This page records a search for the pressure that brings the effective hole mass of Mg3Zn3Cd2O8 (Cm) to 1.095 mₑ (tolerance 0.004 mₑ), using r2SCAN as implemented in VASP 6.6.1. Runs can be carried out at 0, 3, 6 and 12 GPa and at no other settings.

At 12 GPa, the initial calculation yields 1.119 mₑ. The value from the first run, taken at an end of the range, was too high. Since the search cannot go further in that direction, it proceeds to 6 GPa, where the value is 1.107 mₑ. Fitting a straight line to the two most recent points suggests about 0.0 GPa. The closest setting that can be used is 0 GPa, where the result is 1.039 mₑ. The next setting, 3 GPa, lies between 0 GPa and 6 GPa, whose results straddle the target. It gives 1.097 mₑ. The result is within the tolerance, so no further runs are needed. The search required four runs in total.